The density of crystals with the zinc-blende structure that contain carbon and the search for a prescribed value

One of 8 crystals with the zinc-blende structure that contain carbon with a density of 6.081 g/cm³, within a tolerance of 0.200 g/cm³, is sought. The candidates are calculated in turn with SevenNet-0, using SevenNet 0.13.0.

The candidates are listed below together with their mean atomic mass, which is already known.

```
candidate  mean atomic mass (u)
TiC                          30
MoC                          54
TaC                          96
SnC                          65
GeC                          42
SiC                          20
NbC                          52
HfC                          95
```

In earlier results for crystals with the zinc-blende structure that contain carbon, the density mostly rises with the mean atomic mass, a higher mean atomic mass going with a higher density. This trend guides the selection. The first candidate is MoC, for which a density of 6.924 g/cm³ is obtained. This result is too high, so a crystal with a lower mean atomic mass is taken next: GeC, with a mean atomic mass of 42 u. It gives 5.772 g/cm³. A straight line through the last two points meets the target at a mean atomic mass of about 45 u. The candidate nearest to this among those left is NbC (52 u), which gives 6.061 g/cm³. The result lies within the tolerance of the target, so this is the crystal that was looked for, and the search is concluded after three runs.